For In3SbAsP (Cm), the aim was to find the strain along [100] under uniaxial stress at which the volume per atom came to 30.4 Å³, to within 0.1 Å³. This was done by calculations with SevenNet-0, using SevenNet. Only the settings -1.5, 0, +1.5 and +3 % were open to calculation.

Starting at 0 %, the calculation gave 30.6 Å³.

So far the result had been too high. It is known that stretching a crystal usually gives it more volume. The search therefore moved to -1.5 %, and this gave 30.4 Å³. With this value inside the tolerance, the search was complete after two runs.